Selecting among crystals of three elements by longitudinal speed of sound

This section follows a search through 10 crystals of three elements for a longitudinal speed of sound of 4.0 km/s, with a tolerance of 0.1 km/s, where each candidate was calculated in turn with MACE-MPA-0 in MACE. The following table gathers the volume per atom of the candidates, taken from earlier calculations.

| candidate | structure | volume per atom (Å³) |
|---|---|---|
| AlCo4Ge3 | R3 | 12.26 |
| Y4GaN5 | R-3m | 13.74 |
| In6As5N | P31m | 26.71 |
| Co2NiRh | Pmm2 | 11.91 |
| Sn2Te3S | R-3m | 31.52 |
| BiAsO4 | Cmmm | 13.28 |
| ScPbO3 | cubic perovskite | 14.15 |
| Si18GeSn | Cm | 21.26 |
| La2PN | P4/mmm | 23.21 |
| Ga2AsP | R3m | 22.20 |

Earlier results for crystals of three elements show that those with a larger volume per atom mostly have a lower longitudinal speed of sound, and this guided the choice of candidates.

The first candidate is Sn2Te3S, whose longitudinal speed of sound comes out as 2.4 km/s. Since the result lies below the target, the next candidate has a smaller volume per atom. It is La2PN, at 23.21 Å³, and it gives 5.2 km/s. The two most recent results, joined by a straight line, point to a volume per atom near 26.77 Å³, and In6As5N, with 26.71 Å³ the closest of those left, gives 4.0 km/s. This crystal meets the target within the tolerance and ends the search.